**Setting the density of Al4GaBN6 (Cm) by varying the pressure**

The question is this. At which pressure does the density of Al4GaBN6 (Cm) reach 3.813 g/cm³, within 0.008 g/cm³? Calculations with PET-OMat-S in UPET will answer it. Runs are possible at 0, 3, 6 and 9 GPa, and at no other setting.

The first run, at 0 GPa, gives 3.762 g/cm³. So far the result is too low. It is known that pressure raises the density. The search therefore moves to 3 GPa. The value there is 3.817 g/cm³.

This is within the tolerance. No further run is needed. An interpolation between the runs places the exact value of 3.813 g/cm³ at about 2.78 GPa.